The density of SiGe2C (P-4m2) should come to 4.545 g/cm³, within 0.020 g/cm³. The question is which biaxial strain in the (001) plane achieves this. Runs with PBEsol in Quantum ESPRESSO are used to find out. The search is limited to -3, -1.5, 0, +1.5 and +3 %. Runs cannot be made at any other setting.

First run: at +1.5 %, the value is 4.639 g/cm³. So far the result is too high. Since stretching a crystal usually lowers its density, the search moves to +3 %. That run gives 4.553 g/cm³. That is close enough to 4.545 g/cm³. No further runs are needed.